**Matching a target Fermi velocity within a set of crystals of space group P4/mmm that contain nitrogen**

The question here is which of 10 crystals of space group P4/mmm that contain nitrogen has a Fermi velocity of 7.524 ×10⁵ m/s to within 0.100 ×10⁵ m/s. We calculate the Fermi velocity candidate by candidate with PBEsol, using FLEUR. Structural relaxation was carried out separately, with r2SCAN, ahead of these calculations.

The mean atomic mass is already known for every candidate and is listed below.

| candidate | mean atomic mass (u) |
|---|---|
| HfTiN2 | 63.59 |
| TiTaCN | 63.71 |
| TiVCN | 31.21 |
| ScTiN2 | 30.21 |
| TiVN2 | 31.71 |
| Nb2SiN | 56.98 |
| Nb2CN | 52.96 |
| HfTiCN | 63.09 |
| ZrVN2 | 42.55 |
| Ga2PN | 46.11 |

Among crystals of space group P4/mmm that contain nitrogen, a higher mean atomic mass has mostly gone together with a higher Fermi velocity in earlier results. This trend guides which candidate we try next.

The search starts with TiVN2, which gives 5.004 ×10⁵ m/s. The result falls short of the target, which points to a higher mean atomic mass. We therefore take Nb2SiN (56.98 u) and obtain 5.531 ×10⁵ m/s. This is too low, so we turn to a crystal with a higher mean atomic mass: HfTiN2, whose mean atomic mass is 63.59 u. It gives 7.529 ×10⁵ m/s. The result falls within the tolerance, so this is the crystal the search was after.